## Search among crystals that contain mercury for a specified mean nearest-neighbour distance

The aim is to identify, among 13 crystals that contain mercury, one whose mean nearest-neighbour distance equals 2.8046 Å within 0.0300 Å. Each candidate is calculated separately in VASP 6.6.1 using PBE.

The mean atomic mass of each candidate is already known and is listed below.

| candidate | structure | mean atomic mass (u) |
|---|---|---|
| ZnHg2Se3 | C2 | 117 |
| Zn5HgSe3S3 | P3m1 | 72 |
| Zn3Hg3TeS5 | P3m1 | 90 |
| HgPd3C | Pm-3m | 106 |
| Zn2Hg2SeS3 | Pm | 88 |
| HgAs2O6 | P-31m | 50 |
| ZnCd3HgTe4Se | C222 | 119 |
| ZnHgPb6Te8 | P2/m | 158 |
| Mg2Hg4SeS5 | P3m1 | 91 |
| Ag2Hg | P6/mmm | 139 |
| CsHg4As3 | P4/mmm | 145 |
| Hg3Te2Se | P3m1 | 156 |
| ZnCdHgSe3 | P3m1 | 103 |

The search is guided by earlier results for crystals that contain mercury: in these, a higher mean atomic mass is mostly accompanied by a larger mean nearest-neighbour distance. The first candidate is ZnCdHgSe3, whose mean nearest-neighbour distance comes out as 2.5927 Å. With the value too low, ZnHg2Se3 is chosen next for its higher mean atomic mass of 117 u. The calculation returns 2.5175 Å. The result for ZnHg2Se3 runs against the expected trend, moving away from the target. The mean atomic mass therefore offers only partial guidance, and the search continues. With the value too low, CsHg4As3 is chosen next for its higher mean atomic mass of 145 u. The calculation returns 2.9543 Å. A linear estimate from the two most recent results places the target near a mean atomic mass of 135 u. The closest remaining candidate is Ag2Hg (139 u), which yields 2.8328 Å. The result is within the tolerance, and the search ends with this crystal.